For NbWO5 (Amm2), I searched for the biaxial strain in the (001) plane that gives a strain normal to the plane of 1.069 % within 0.200 %, using calculations with PBEsol in Quantum ESPRESSO 7.5. Runs were possible only at -2.4, -1.2, +1.2 and +2.4 %, so I had to choose from these values.

For a starting point I chose -2.4 %. This gave 2.080 %. Because a crystal that is stretched in a plane usually gets thinner across it, and my value was too high, I tried +1.2 % next and obtained -0.882 %. A straight line through the last two runs reaches the target at about -1.2 %. The nearest setting I could use was -1.2 %, and it gave 1.056 %. That is close enough to the target of 1.069 %, and the search ended after three runs.